The aim is to identify which of 12 crystals that contain niobium has a Young's modulus of 231.8 GPa within 10.0 GPa. Candidates are calculated one after another with PET-OMat-S in UPET 0.3.1. Values of formation energy from earlier calculations are given for each candidate in the following table.

| candidate | formation energy (eV/atom) |
|---|---|
| NbIr3 (Cu3Au type) | −0.5894 |
| NbAl (Cmmm) | −0.2805 |
| Nb2W2As3P5 (Cm) | −0.3977 |
| TaNb2CN2 (P3m1) | −0.8913 |
| Nb6PdPt (P4/mmm) | −0.2008 |
| NbMo2 (P4/mmm) | −0.0812 |
| ScNbSi2 (Pmn2_1) | −0.7084 |
| ZrTi2NbSi6Ge2 (C2) | −0.4913 |
| TiNbCu2 (Pmmm) | 0.0168 |
| NbFeSb (half-Heusler) | −0.3263 |
| TaNbP2 (Pc) | −0.9561 |
| TaNbRu2 (P4/mmm) | −0.2642 |

In earlier results for crystals that contain niobium, the Young's modulus is mostly lower when the formation energy is higher. The selection of candidates is based on this.

The search starts with NbMo2, which gives 216.7 GPa.

A lower formation energy is sought in the next candidate because the last result lies below the target. This leads to TaNbRu2, with −0.2642 eV/atom, which gives 202.4 GPa.

The result for TaNbRu2 moved away from the target, contrary to the rule of thumb, which shows that the formation energy is not the only factor. The search is continued. A lower formation energy is sought in the next candidate because the last result lies below the target. This leads to NbFeSb, with −0.3263 eV/atom, which gives 220.2 GPa.

From the last two results, a linear estimate points to a formation energy of roughly −0.3668 eV/atom. Among those left, Nb2W2As3P5 is closest with −0.3977 eV/atom. It returns 231.5 GPa.

This crystal is therefore accepted as the one looked for, and the search is concluded.